We want to find the share of C replaced by Ge at which C (diamond) has a shear modulus of 161 GPa, give or take 20 GPa. To get there we run PBEsol calculations in GPAW. The settings we can run are 0, 25, 50, 87.5 and 100 %, and those are the only ones available to us.

The first run is at 25 %, and it gives 231 GPa. That is too high, and from one run we can't tell which way to go. So we try 87.5 % as well, which gives 50 GPa. Putting a straight line through the last two results puts the target at roughly 49 %. The closest setting is 50 %, and there we get 150 GPa. That is within the tolerance, and the search stops after three runs.

To keep track, this is the full list of runs, in the order they were done.

| share replaced (%) | shear modulus (GPa) |
|---|---|
| 25 | 231 |
| 87.5 | 50 |
| 50 | 150 |